At which biaxial strain in the (001) plane does the minimum direct gap of AlGa3In2N6 (Cm) come to 2.145 eV, within 0.007 eV? This is determined with HSE06@PBE in GPAW. Prior to these calculations, the structures were relaxed with PBEsol. Runs exist for -3, -1.5, 0, +1.5 and +3 % and for no other setting.

We start at −1.5 %, which gives 2.170 eV. This exceeds the target, and a single point does not show which way to move. A run at +1.5 % gives 2.099 eV. A straight line through the last two runs reaches the target at about −0.4 %. The nearest available setting, 0 %, gives 2.147 eV. This lies within tolerance, so the search stops after three runs.